Search over biaxial strain in the (100) plane for the density of Sr2ZnN2 (I4/mmm)

Target for Sr2ZnN2 (I4/mmm): density of 4.916 g/cm³, tolerance 0.010 g/cm³. The setting varied is biaxial strain in the (100) plane. Calculations use LDA in SIESTA. We can compute at -2, -1, 0, +1 and +2 %, and at no setting in between.

Run 1: 0 %, result 4.978 g/cm³.

Current result: too high. Because stretching a crystal usually lowers its density, +2 % is the setting to try next. The run gives 4.842 g/cm³.

The last two runs put the target at about +0.9 % on a straight line. The closest setting, +1 %, gives 4.910 g/cm³.

The target is met within tolerance after three runs. No further runs.